The question here is which of 12 crystals that contain sulfur has a band gap of 1.244 eV, within 0.050 eV, where the band gap is calculated with r2SCAN+D4 in VASP one candidate at a time. The crystal structures used here had been relaxed beforehand with r2SCAN+D3(BJ).

Below, each candidate is shown with its mean atomic mass, known beforehand.

```
candidate     structure  mean atomic mass (u)
Bi3SbTeSe3S2         Cm                 117.7
Ga4Au4Se7S         P3m1                 103.2
In4Te2SeS            Cm                 103.2
Al8Se7S              Pm                  50.0
Ga2In2Te2SeS         Cm                  91.9
GaIn3Te2SeS          Cm                  97.6
Bi5SbS9              Cm                  97.0
Bi5SbTe8S            Cm                 148.0
Sb4Te3Se2S           Cm                 106.0
GaIn3Se3S            Cm                  85.4
AlIn7S8              Cm                  68.0
In4Se3S            P3m1                  91.0
```

To pick candidates, we rely on what earlier results for crystals that contain sulfur show: those with a higher mean atomic mass mostly have a smaller band gap.

Starting with Ga2In2Te2SeS, the band gap is 0.710 eV.

Below target. A candidate with a lower mean atomic mass is taken: AlIn7S8, mean atomic mass = 68.0 u, giving 1.494 eV.

Drawing a straight line through the two latest results suggests a mean atomic mass of roughly 75.6 u. The closest remaining crystal is GaIn3Se3S, at 85.4 u, which yields 0.950 eV.

The search is closed without a match. In the course of three runs, the computed results and the search rule together indicated that the crystal we want should have a mean atomic mass between 68.0 u and 85.4 u, yet none of the candidates still left to try has a mean atomic mass in that span. The closest we came was with AlIn7S8, at 1.494 eV.